Out of 13 crystals of space group Pm, one with a Debye temperature of 451.85 K is wanted, within 10.00 K. The Debye temperature of each candidate is calculated separately, with PET-MAD-S 1.6 in UPET 0.3.1.

From earlier calculations, the volume per atom is already known for each candidate. The values are as follows.

```
candidate       volume per atom (Å³)
TiTaVWC2                      12.436
Al3GaSb3As                    27.662
Bi4SeS3I4                     33.162
Al5Ga2InSb2As6                25.060
GaAl3As4                      22.925
In5AgAu4                      22.068
PdPtIr2Si4                    14.530
CsRbGe2Cl6                    32.997
AlIn5As4P2                    26.496
ZrHf3Si2N2                    14.896
Ga3BiN4                       13.281
WSiC2                         11.554
ZnCd3TeSe2S                   27.691
```

Earlier results for crystals of space group Pm show that those with a larger volume per atom mostly have a lower Debye temperature. This guides the choice of candidates.

Starting with WSiC2, the calculated Debye temperature is 482.29 K.

That is too high. A candidate with a larger volume per atom is needed, so Ga3BiN4 (13.281 Å³) comes next and gives 296.14 K.

A linear estimate from the last two results places the target near a volume per atom of 11.836 Å³. The closest remaining candidate is TiTaVWC2 (12.436 Å³), which gives 449.24 K.

This crystal meets the requirement, and the search ends here.